We search 11 crystals that contain aluminium for an effective hole mass of 0.997 mₑ, within 0.040 mₑ. One candidate is calculated at a time, with PBEsol in VASP 6.6.1.

Earlier calculations give the minimum direct gap of every candidate. The values are listed below.

| candidate | structure | minimum direct gap (eV) |
|---|---|---|
| AlH3 | R-3c | 2.54 |
| Ga3AlAs4 | Amm2 | 0.65 |
| AlGa5N6 | R3 | 2.26 |
| Al4Ga4SbAs7 | Pm | 0.35 |
| YAlIn2N4 | I-4 | 1.59 |
| Al2AsP | Pm | 1.25 |
| YAlGa2N4 | C2/m | 1.92 |
| AlB2AsP2 | I-4m2 | 0.55 |
| AlGa2BN4 | P-42m | 2.90 |
| LaAl2BiO6 | P4/nbm | 3.18 |
| Al2GaIn2As5 | Cm | 0.55 |

Earlier results for crystals that contain aluminium show that those with a larger minimum direct gap mostly have a larger effective hole mass. This guides the choice.

We start with Al4Ga4SbAs7. It gives 0.132 mₑ.

This is too low. So a crystal with a larger minimum direct gap is next: YAlGa2N4, with 1.92 eV. It gives 0.598 mₑ.

Below the target, so we move to a larger minimum direct gap. AlGa2BN4 has 2.90 eV and gives 0.607 mₑ.

This falls short. The next candidate, LaAl2BiO6, has a larger minimum direct gap of 3.18 eV. Its result is 1.020 mₑ.

This is the crystal the search looked for.